### Finding the strain along [001] under uniaxial stress that gives NbW (Amm2) a chosen density

Using VASP with PBEsol, runs at several values of the strain along [001] under uniaxial stress are made until the density of NbW (Amm2) is within 0.007 g/cm³ of 13.919 g/cm³. Runs are available only at the following settings: -1.6, -0.8, 0, +0.8 and +1.6 %.

Starting at 0 %, the calculation gives 13.964 g/cm³.

So far the result is too high. It is known that stretching a crystal usually lowers its density, which points the search toward +1.6 %. That run gives 13.899 g/cm³.

A linear estimate from the last two runs points to about +1.11 %. The run is made at +0.8 %, the nearest available setting, and yields 13.933 g/cm³.

No setting meets the tolerance. The target of 13.919 g/cm³ lies between the results for +0.8 % and +1.6 %, but neither is close enough. The closest is +0.8 %, with 13.933 g/cm³. A straight line between the two results reaches 13.919 g/cm³ at about +1.13 %.